Finding the biaxial strain in the (001) plane that gives TiS3 (P2_1/m) the wanted maximum zone-centre phonon frequency without LO shift

The goal is a maximum zone-centre phonon frequency without LO shift of 539 cm⁻¹ for TiS3 (P2_1/m), within 1 cm⁻¹. We change the biaxial strain in the (001) plane and calculate the maximum zone-centre phonon frequency without LO shift with PBE+D3(BJ), using VASP 6.6.1. The available settings are -1, 0, +1 and +2 %. No other values can be used.

We start at +1 %. The result is 542 cm⁻¹. Too high. With only one run, the direction is unknown. So we try +2 % next and get 544 cm⁻¹. The last step went the wrong way. So we try 0 %, on the other side. This gives 539 cm⁻¹. This lies within the tolerance. The search took three runs.